9 crystals that contain germanium are candidates. Target maximum zone-centre phonon frequency without LO shift: 530.33 cm⁻¹, within 20.00 cm⁻¹. Each is calculated in turn with MACE-MPA-0 in MACE.

From earlier calculations, the candidates have the following volumes per atom.

```
candidate	structure	volume per atom (Å³)
Au2GeP2	Cmcm	20.126
MnFe2PtGe2	P3m1	13.628
MgZn2GeO4	Ima2	14.054
Ti2NiPtGe2	R3m	16.692
SrGeO3	R32	13.273
ZrHfGe2O8	C2/m	11.369
MgGePN	P3m1	16.748
Li4Zr2SiGeO10	P-4m2	11.604
TaSi4Ge4C	Imm2	19.437
```

Earlier results for crystals that contain germanium show that those with a larger volume per atom mostly have a lower maximum zone-centre phonon frequency without LO shift. This guides the choice.

1. The first candidate, SrGeO3, gives 714.75 cm⁻¹.
2. To bring the result down, Ti2NiPtGe2 was tried, having a larger volume per atom of 16.692 Å³. It gives 251.73 cm⁻¹.
3. Linear estimate from the last two results: volume per atom about 14.635 Å³. Closest remaining is MgZn2GeO4, at 14.054 Å³, giving 522.95 cm⁻¹.

This crystal lies within tolerance of the target, and the search is complete.